We are given 14 crystals that contain iridium and need one with a volume per atom of 12.9 Å³, to within 0.2 Å³. Candidates are calculated one by one using LDA in the unnamed plane-wave code. We start from the mean atomic mass, which is known for all candidates:

```
candidate      structure  mean atomic mass (u)
Nb2PtIrW4             Pm                   164
Mn3Ir           P6_3/mmc                    89
IrO2              rutile                    75
Sr6MgCdIr2O12        R32                    56
Sc3HfIr8             R3m                   154
Ti3IrSi4              Pm                    56
V3IrO8              P2/m                    39
Ir5Ru               C2/m                   177
Nb2PtIrW2Mo2          P1                   142
CoIr3C            P4/mmm                   130
NiPt2IrSi2          R-3m                   116
PdIrSi             P-62m                   109
NiIrGe2           Pmc2_1                    99
Al6CuIrMo           I4mm                    57
```

Here we rely on earlier results for crystals that contain iridium, in which a higher mean atomic mass mostly goes together with a larger volume per atom.

To start, we take Sc3HfIr8, which gives 16.0 Å³.

To bring the result down, the search picks a crystal with a lower mean atomic mass: Mn3Ir (89 u). It gives 11.0 Å³.

Drawing a straight line through the last two points suggests a mean atomic mass of roughly 114 u. We take NiPt2IrSi2, with 116 u, and obtain 14.5 Å³.

Too high, then. Next is NiIrGe2, whose mean atomic mass of 99 u is lower, and it yields 14.0 Å³.

Here the search ends without a result. By the rule that guided it and the outcome of the four runs, the wanted mean atomic mass lies between 89 u and 99 u. Since none of the untried candidates falls in that interval, there is nothing left to compute. The closest value obtained was 14.0 Å³, for NiIrGe2.